For PdPtSi2 (Pmn2_1), the strain along [100] under uniaxial stress is changed until the volume per atom is 14.786 Å³, within 0.008 Å³. All runs are done with r2SCAN in VASP. Only the values -4.5, -3, -1.5 and 0 % can be sampled in the calculations.

We start at 0 %. The result is 14.947 Å³. The value is too high at this point. We moved to -1.5 %, since stretching a crystal usually gives it more volume. The new value is 14.897 Å³. A straight line through the last two runs reaches the target at about -4.8 %. The nearest available setting is -4.5 %, which gives 14.781 Å³. The value is within the tolerance. No further runs are needed. The search took three runs.